The question is which of 14 crystals that contain germanium has a Young's modulus of 240.9 GPa, to within 9.0 GPa. We answer it with MACE-MPA-0 calculations in MACE, one candidate at a time.

The following table gives the formation energy of each candidate as obtained in earlier calculations.

```json
[
  {"candidate": "HfGeN2", "structure": "P4/mmm", "formation energy (eV/atom)": -0.51},
  {"candidate": "Ta3Si4Ge2", "structure": "C2", "formation energy (eV/atom)": -0.38},
  {"candidate": "GeSn2Pb3", "structure": "Imm2", "formation energy (eV/atom)": 0.22},
  {"candidate": "ZnFe6Ge", "structure": "P2/m", "formation energy (eV/atom)": 0.07},
  {"candidate": "Hf3Si2GeSn2O16", "structure": "Pmm2", "formation energy (eV/atom)": -2.64},
  {"candidate": "CeCuAgGe2", "structure": "I-4m2", "formation energy (eV/atom)": -0.41},
  {"candidate": "BaSrGe2O6", "structure": "Fm-3m", "formation energy (eV/atom)": -2.26},
  {"candidate": "V6FeGe", "structure": "Pm-3", "formation energy (eV/atom)": -0.24},
  {"candidate": "CrMoSiGe", "structure": "P2_1", "formation energy (eV/atom)": -0.22},
  {"candidate": "Hf5GeN8", "structure": "F-43m", "formation energy (eV/atom)": -1.41},
  {"candidate": "SiGeSn2", "structure": "P2_1/m", "formation energy (eV/atom)": 0.09},
  {"candidate": "Si2GeSn2", "structure": "R3m", "formation energy (eV/atom)": 0.15},
  {"candidate": "MgGe2B2", "structure": "Pnnm", "formation energy (eV/atom)": 0.27},
  {"candidate": "Mg8Si2GeSn", "structure": "I4/mmm", "formation energy (eV/atom)": -0.17}
]
```

Among crystals that contain germanium, a higher formation energy mostly goes with a lower Young's modulus in earlier results. We use this trend to choose the next candidate.

Starting with V6FeGe, we find a Young's modulus of 208.4 GPa.

Since the result is too low, the next candidate has a lower formation energy. For HfGeN2 (-0.51 eV/atom), we obtain 140.1 GPa.

The result for HfGeN2 moves away from the target, against the rule of thumb, so formation energy alone does not determine the outcome. We continue the search. Being below the target, this points to a crystal with a lower formation energy, and Hf5GeN8, at -1.41 eV/atom, yields 246.8 GPa.

With this result, the search finds the crystal that matches the target of 240.9 GPa.